Our question is simple to state: what biaxial strain in the (001) plane brings the volume per atom of NiPtSiGe (Pmn2_1) to 14.4 Å³, to within 0.1 Å³? Calculations with PBEsol in VASP 6.6.1 will tell us. Runs are available at -1.2, 0, +1.2 and +2.4 % and at no other settings.

Our starting point is 0 %, which gives 14.1 Å³. The value so far is too low. We know that stretching a crystal usually gives it more volume, so the next setting to try is +2.4 %. It gives 14.4 Å³. That result is close enough to 14.4 Å³, and we can stop.